## Screening sheets that contain chromium for a target band gap

Goal: a band gap of 2.065 eV, within 0.030 eV, among 8 sheets that contain chromium. Method r2SCAN, program unnamed, one crystal per run. From earlier calculations, mean nearest-neighbour distance is already available for each candidate:

```
candidate	mean nearest-neighbour distance (Å)
CrIO	2.218
Cr4Br3ClO4	2.130
CrSe2	2.494
CrOF	1.951
CrClO	2.094
CrBrO	2.143
Cr2BrClO2	2.118
Cr4BrCl3O4	2.106
```

Previous results for sheets that contain chromium: larger mean nearest-neighbour distance, mostly smaller band gap. Used to order the candidates.

Start with CrSe2: 0.000 eV. This is too low, so the next candidate has a smaller mean nearest-neighbour distance: CrOF, with 1.951 Å. It gives 2.054 eV. This is the crystal sought. Search closed.